The question is at which shear strain between [110] and [001] the minimum direct gap of BN (zinc blende) reaches 10.281 eV, within 0.020 eV. I answered it with calculations using TASK in VASP. Before these runs, all structures were relaxed with HSE06. Runs were only possible at 0, +0.75, +1.5 and +2.25 %, so the answer is limited to those points.

At +1.5 %, the first calculation comes out at 10.125 eV.

The result falls short, but one point can't tell which way to move. At +0.75 %, the second run gives 10.276 eV. With that, the target is met within tolerance and no further runs are needed.